**Search over share of Zn replaced by Mg for a target volume per atom of Zn2GeSnN4 (Pc)**

It is to be determined at which share of Zn replaced by Mg the volume per atom of Zn2GeSnN4 (Pc) is 12.92 Å³, with a tolerance of 0.02 Å³. PBE calculations in VASP 6.6.1 are used for this. The runs are limited to 0, 25, 50, 75 and 100 %, and no other settings can be calculated.

A first run was made at 0 %, giving 12.83 Å³. The first run was made at an end of the available range, and the value obtained was too low. Only settings on one side therefore remain, and 50 % is used next. A value of 13.00 Å³ is obtained. A straight line through the last two runs reaches the target at about 26 %. The nearest available setting, 25 %, was run next and gave 12.92 Å³. The value is accepted, since it falls within the tolerance of the target. The search ends after three runs.